Which of 9 crystals that contain lead has a band gap on the k-point mesh of 3.21 eV, within 0.10 eV? The band gap on the k-point mesh is calculated with PBE+U in VASP, one candidate at a time. Zero stands for any gap under 0.1 eV.

For each candidate, the formation energy is known from earlier calculations:

\begin{tabular}{lrr}
\hline
candidate & structure & formation energy (eV/atom) \\
\hline
V4Pb4O13 & P1 & -2.09 \\
Ta6FePb2O18 & Cm & -2.94 \\
NiPb2AsO6 & I4/mmm & -1.37 \\
Eu2Ir3Pb5 & Cmc2\_1 & -0.15 \\
Nb6FePb2O18 & R3 & -2.72 \\
EuPdPb & Pnma & -0.60 \\
LiCr2PbF9 & C2/c & -2.99 \\
Mn2Ge4Pb3O14 & P321 & -1.87 \\
Gd3Cu8Pb4 & P6\_3mc & -0.14 \\
\hline
\end{tabular}

Among crystals that contain lead, a higher formation energy has mostly gone with a smaller band gap on the k-point mesh in earlier results. The search uses this to pick the next candidate. First, Nb6FePb2O18 is calculated: 2.38 eV. Too low, so the search moves to a lower formation energy. LiCr2PbF9, with −2.99 eV/atom, gives 3.23 eV. The crystal matches the target of 3.21 eV. The search ends after two runs.